For WMo4C5 (Amm2), the aim is to locate the biaxial strain in the (001) plane at which the density equals 10.359 g/cm³ within 0.020 g/cm³. The runs below were done with PBEsol in the unnamed plane-wave code. For this question the available runs cover -1.6, -0.8, 0, +0.8 and +1.6 % only.

At +0.8 %, the starting point, the calculation yields 10.123 g/cm³. Given that stretching a crystal usually lowers its density, a result that is too low calls for a move toward -0.8 %. The run there gives 10.349 g/cm³. With this the result falls inside the tolerance, so no further runs are needed.